Searching crystals of space group I4/m for a set bulk modulus

Of 13 crystals of space group I4/m, we looked for one with a bulk modulus of 91.7 GPa to within 7.0 GPa, calculating the bulk modulus with r2SCAN in the unnamed plane-wave code for one candidate at a time. Earlier calculations had given the volume per atom for every candidate, as listed below.

| candidate | volume per atom (Å³) |
|---|---|
| Nb5Se4 | 18.959 |
| Sr2AgSbO6 | 13.437 |
| Ni4W | 11.355 |
| TaPt4 | 15.580 |
| Zr5Se4 | 22.234 |
| ThAl4C4 | 12.516 |
| Sn4S5 | 24.480 |
| Ti5Se4 | 18.200 |
| Ba2AgSbO6 | 14.598 |
| TaAg4 | 17.104 |
| CrPd4 | 14.833 |
| Sr2LiRuO6 | 11.899 |
| Hf5Se4 | 21.189 |

Earlier results for crystals of space group I4/m showed that those with a larger volume per atom mostly had a lower bulk modulus, and this guided the choice.

1. The bulk modulus of Ba2AgSbO6, the first candidate, was 112.6 GPa.
2. The result was above the target, so TaPt4 came next, at a larger volume per atom of 15.580 Å³. It gave 275.7 GPa.
3. The step to TaPt4 led away from the target, against expectation, so the volume per atom did not tell the whole story. The search continued. To bring the value down, we picked Sn4S5, with a larger volume per atom of 24.480 Å³, and obtained 51.0 GPa.
4. Following a straight line through the last two points to a volume per atom of about 22.868 Å³, we chose Zr5Se4 (22.234 Å³). The result was 83.7 GPa.
5. The linear estimate pointed to a volume per atom of about 21.685 Å³. Among the remaining candidates, Hf5Se4 was nearest with 21.189 Å³, and it gave 94.6 GPa.

This crystal was the one sought, which ended the search.